Among 11 crystals that contain aluminium, one is sought whose maximum zone-centre phonon frequency without LO shift equals 358.9 cm⁻¹ to within 20.0 cm⁻¹. Calculations with PET-MAD-S 1.6 in UPET are made for a single candidate at a time. The candidates and their mean nearest-neighbour distance, as obtained in earlier calculations, are tabulated below.

| candidate | structure | mean nearest-neighbour distance (Å) |
|---|---|---|
| Al2BSbP2 | P3m1 | 2.22 |
| AlGa2AsN4 | Pm | 1.90 |
| AlCu | CsCl type | 2.56 |
| ZnAlGaO4 | R3m | 1.92 |
| Al2GaAsP2 | I-4m2 | 2.39 |
| AlGa3Sb2As2 | Cm | 2.51 |
| AlInBAs3 | Cm | 2.25 |
| NbAl5 | P6_322 | 2.79 |
| Zn2Al3InSe8 | C2 | 2.43 |
| AlTlBi2 | P4/mmm | 3.22 |
| NaAlSi | P4/nmm | 2.74 |

Among crystals that contain aluminium, a larger mean nearest-neighbour distance has mostly gone with a lower maximum zone-centre phonon frequency without LO shift in earlier results. This trend is used to choose which candidate to try. AlInBAs3 is taken first, and its maximum zone-centre phonon frequency without LO shift is 591.0 cm⁻¹. This is too high, so a crystal with a larger mean nearest-neighbour distance comes next: NaAlSi, whose mean nearest-neighbour distance is 2.74 Å. It gives 399.7 cm⁻¹. Drawing a straight line through the two latest results gives a mean nearest-neighbour distance of about 2.84 Å. NbAl5, with 2.79 Å, is the nearest of those remaining and gives 360.2 cm⁻¹. The result is within tolerance of the target, which identifies this as the crystal sought.